### Finding the strain along [100] under uniaxial stress that gives a target volume per atom for Ir3RuO8 (Immm)

For Ir3RuO8 (Immm), I searched for the strain along [100] under uniaxial stress that gives a volume per atom of 10.48 Å³ within 0.01 Å³, using PBEsol in the unnamed code. Only 0, +1, +2 and +3 % can be run, and nothing in between.

The initial calculation at 0 % gives 10.45 Å³. The last value is too low, and stretching a crystal usually gives it more volume. The next setting is therefore +1 %, with a result of 10.48 Å³. This meets the target within the tolerance. Total: two runs.